The thickness of a film with (001) faces at which MgS (rock salt) reaches a chosen mean nearest-neighbour distance

At which thickness of a film with (001) faces does the mean nearest-neighbour distance of MgS (rock salt) reach 2.5592 Å, within 0.0005 Å? To answer this I ran calculations with RPBE+D3 in GPAW. Only the settings 5.2, 7.8, 10.4 and 12.9 Å can be run, and no values in between.

The starting point was 7.8 Å, where the result was 2.5549 Å. The result is too low, but a single run cannot indicate the direction. A second run at 12.9 Å gave 2.5629 Å.

As the runs at 7.8 Å and 12.9 Å lie on either side of the target, the next run was at 10.4 Å, between them, giving 2.5590 Å. As this is within the tolerance, no further runs were needed. The search took three runs in total.